We search 9 crystals of space group R3m for one with a density of 2.76 g/cm³ to within 0.10 g/cm³, running r2SCAN calculations in the unnamed code one candidate at a time. The candidates and their mean atomic mass, which is known in advance, are as follows.

| candidate | mean atomic mass (u) |
|---|---|
| Al4SnC2 | 35.8 |
| BaTiO3 | 46.6 |
| BaCaTi2O6 | 36.9 |
| MgZn3O4 | 35.6 |
| Ga4CdBi4S | 125.9 |
| GeSn4Te2S3 | 89.9 |
| Ag2HN | 57.7 |
| MgO | 20.2 |
| Sc2AlIn2N5 | 41.7 |

For crystals of space group R3m, earlier results suggest a simple guide: a higher mean atomic mass usually comes with a higher density.

1. For MgZn3O4, the first candidate, we obtain 5.00 g/cm³.
2. We need to come down, so we try a lower mean atomic mass: MgO at 20.2 u, which gives 2.83 g/cm³.

That matches the target of 2.76 g/cm³, so this is the crystal we were looking for, found after two runs.